We search 9 crystals that contain scandium for a density of states near the Fermi level of 0.83 states/eV per atom within 0.04 states/eV per atom, calculating each candidate separately with LDA in VASP.

Earlier calculations give the mean nearest-neighbour distance of each candidate, listed below.

| candidate | mean nearest-neighbour distance (Å) |
|---|---|
| La2ScCr (Pmm2) | 3.0543 |
| ScN (rock salt) | 2.2173 |
| CuScO2 (P4/mmm) | 2.0028 |
| Ba2ScSbS6 (Fm-3m) | 2.6562 |
| LaSc3B (Pm-3m) | 2.5681 |
| ScGe (rock salt) | 2.6977 |
| Sc3CuO (Pm-3m) | 2.2953 |
| LaSc (P4/mmm) | 3.3239 |
| ScZr2C3 (I4/mmm) | 2.3063 |

In earlier results, crystals that contain scandium whose mean nearest-neighbour distance is larger mostly show a density of states near the Fermi level that is higher. The choice of candidates relies on this.

First, we calculate ScZr2C3 and obtain 0.32 states/eV per atom. That is too low, so the next candidate has a larger mean nearest-neighbour distance: Ba2ScSbS6, at 2.6562 Å. It gives 0.26 states/eV per atom. The result for Ba2ScSbS6 moves away from the target, against the rule of thumb, so the mean nearest-neighbour distance is not all that counts. To raise the value, the next candidate is La2ScCr, with a larger mean nearest-neighbour distance of 3.0543 Å. It gives 1.33 states/eV per atom. To bring the value down, the next candidate is ScGe, with a smaller mean nearest-neighbour distance of 2.6977 Å. It gives 0.82 states/eV per atom. That matches the target of 0.83 states/eV per atom within the tolerance, and the search ends after four runs.